# Tuning the density of ZnSb (Pbca) by varying the strain along [100] under uniaxial stress

Search over strain along [100] under uniaxial stress for ZnSb (Pbca), target density 6.43 g/cm³ within 0.01 g/cm³, using r2SCAN+rVV10 in the unnamed plane-wave code. Choice of setting is restricted to -2, -1, 0, +1 and +2 %.

The first setting, -2 %, gives 6.53 g/cm³. So far the value is too high. It is known that stretching a crystal usually lowers its density, so the next run uses -1 % and gives 6.50 g/cm³. By a linear estimate the target lies at about +1.3 %. Next run at +1 %, the nearest setting: 6.43 g/cm³. This is within tolerance, and the search ends after three runs.